**Searching among crystals of space group P-3m1 that contain phosphorus for a given band gap**

Which of 11 crystals of space group P-3m1 that contain phosphorus has a band gap of 1.7 eV, within 0.1 eV? The band gap is calculated for one candidate at a time with r2SCAN in GPAW.

Earlier calculations provide the volume per atom for all candidates, shown in the table.

```
candidate  volume per atom (Å³)
Al2PN                    11.700
Cd3P2                    21.393
CaBe2P2                  16.109
Ca3P2                    26.624
V4AsPC2                  11.483
CaMg2P2                  21.595
Be2PbP2                  17.145
BaCd2P2                  25.806
In3AsP2                  21.391
CaCd2P2                  22.420
Zr2P2S                   19.711
```

Among crystals of space group P-3m1 that contain phosphorus, a larger volume per atom has mostly gone with a larger band gap in earlier results, and the search uses this as a guide.

The calculation for CaCd2P2, the first candidate, gives 1.3 eV. That is too low, so a crystal with a larger volume per atom comes next: BaCd2P2, whose volume per atom is 25.806 Å³. It gives 1.1 eV. Contrary to the rule of thumb, BaCd2P2 took the value further from the target. The volume per atom is evidently not the only factor, and the search goes on. To bring the value up, a crystal with a larger volume per atom is chosen: Ca3P2, at 26.624 Å³. It gives 1.7 eV. This is the crystal the search was looking for, found after three runs.